Among 12 films that contain tellurium, a crystal with an electron affinity of 3.08 eV, within 0.06 eV, was sought. Candidates were calculated one after another using HSE06@PBE in GPAW 26.7.0. Before these calculations, the structures had been relaxed with PBE. Earlier calculations had already given band gap for every candidate. These values are listed below.

| candidate | crystal structure | film | band gap (eV) |
|---|---|---|---|
| Mg2CdHgTe4(010) | Cm | 4.7 Å | 2.8 |
| CdPbTeSe(11-20) | R3m | 8.7 Å | 2.3 |
| BaTe(110) | rock salt | 17.5 Å | 2.0 |
| Ge3TeSeS(010) | Cm | 10.0 Å | 1.1 |
| Pb3Te2Se(10-10) | P-3m1 | 3.9 Å | 0.6 |
| Zn3Te2S(010) | Cm | 12.6 Å | 2.2 |
| Zn2TeS(11-20) | R3m | 4.1 Å | 3.5 |
| ZnCdTe2(11-20) | P3m1 | 9.0 Å | 2.4 |
| CdPbTeS(11-20) | R3m | 8.5 Å | 2.4 |
| AgSbTeSe(11-20) | P3m1 | 6.4 Å | 0.7 |
| Hg3Te2Se(110) | – | 14 Å, Se at the surface | 0.5 |
| As2Te3(100) | C2/m | 7.0 Å | 0.9 |

For films that contain tellurium, earlier results indicated that electron affinity mostly fell as band gap rose, with a larger band gap giving a smaller electron affinity. Candidates were chosen accordingly. The first calculation, for Pb3Te2Se(10-10), gave 3.94 eV. Since the last result exceeded the target, Zn3Te2S(010) was tried next, as its band gap of 2.2 eV was larger. It gave 3.55 eV. The result was above the target, so the next candidate had a larger band gap. This was Mg2CdHgTe4(010) (2.8 eV), which gave 3.28 eV. The last two results, joined by a straight line, suggested a band gap of about 3.2 eV. The next run was therefore for Zn2TeS(11-20), at 3.5 eV, and gave 2.90 eV. Outcome of the search: no match. Following the results and the rule used to choose candidates, the band gap of the wanted crystal was expected to lie between 2.8 eV and 3.5 eV. No untried candidate was in that window. The closest value, 2.90 eV, came from Zn2TeS(11-20).